Identification of a crystal with a prescribed mean nearest-neighbour distance among crystals that contain strontium

Which of 10 crystals that contain strontium has a mean nearest-neighbour distance of 2.11 Å, within 0.01 Å, is examined here with MACE-MPA-0+D3(BJ) in MACE, the mean nearest-neighbour distance being calculated for one candidate at a time.

The table below lists the known mean atomic mass of each candidate.

```
candidate             mean atomic mass (u)
SrLaNbZnO6 (F-43m)                   48.08
Ba2SrHf3O9 (Cmmm)                    69.45
BaSrSO (P4/mmm)                      68.25
Ba2SrZr3O9 (Cmmm)                    52.00
Sr2ZrHfO6 (I4/m)                     54.09
Sr3ZrTi2O9 (Cmmm)                    39.59
Sr3CaNb2O9 (P-3m1)                   42.18
Ba2Sr2ZrHf3O12 (P-1)                 63.43
Ba2SrTi3O9 (Cmmm)                    43.32
Ba2SrTi3O9 (Cm)                      43.32
```

The choice of candidates was guided by earlier results for crystals that contain strontium, according to which those with a higher mean atomic mass mostly show a larger mean nearest-neighbour distance. The first candidate is Ba2SrZr3O9, for which a mean nearest-neighbour distance of 2.27 Å is obtained. To lower the result, a crystal with a lower mean atomic mass is selected: Ba2SrTi3O9 (Cmmm) (43.32 u). Its calculation yields 2.15 Å. A linear estimate from the two most recent results suggests a mean atomic mass of roughly 40.43 u. The closest candidate left is Sr3ZrTi2O9, at 39.59 u, which yields 2.11 Å. This crystal meets the target within the tolerance and is thus the one being looked for.